Calculations with r2SCAN+D3(BJ) in the unnamed code are used to determine the pressure at which HfTeSe (C2/m) reaches a minimum optical phonon frequency of 60.4 cm⁻¹, allowing a deviation of 0.5 cm⁻¹. Calculations are available only at 0, 2, 4 and 6 GPa, so the answer can be given only in terms of these settings.

The search begins at 0 GPa, where the calculation yields 57.0 cm⁻¹.

With the first run at one end of the range producing a value that was too low, only settings lying on one side were left to examine. Of these, 2 GPa came next, and the result was 60.5 cm⁻¹. Since this agrees with the target of 60.4 cm⁻¹ within the tolerance, no further runs are needed.